# Finding the biaxial strain in the (0001) plane at which Si2Ge (P-3m1) reaches a target band gap

At which biaxial strain in the (0001) plane does the band gap of Si2Ge (P-3m1) reach 0.86 eV, within 0.02 eV? Calculations with G0W0@PBE in VASP 6.6.1 answer this. All structures used here had first been relaxed with PBEsol. Calculations can be done at 0, +1.2, +2.4 and +3.6 % and at no other setting.

A first calculation at 0 % yields 0.93 eV. A value that is too high at the outermost setting leaves a single direction open. The search therefore continues with +2.4 % and obtains 0.75 eV. A linear estimate from the last two runs puts the target at about +0.9 %. The nearest available setting, +1.2 %, gives 0.85 eV. This agrees with 0.86 eV to within the tolerance, and the search is complete.